Objective: a band gap of 0.27 eV ± 0.03 eV for GaInN2 (R3m), reached by adjusting the share of Ga replaced by Al. Method: PBEsol+D3, run in SIESTA 5.4.2. Runs can only be made at the following settings: 0, 33.3, 66.7 and 100 %.

At 33.3 %, the first calculation yields 0.51 eV. Too high. With one point the trend is unknown, so 100 % is tried next, giving 0.93 eV. Moving the other way, to 0 %, gives 0.25 eV. This is within tolerance of the target, and the search ends. Exactly 0.27 eV would correspond to about 2.6 %, by interpolation between runs.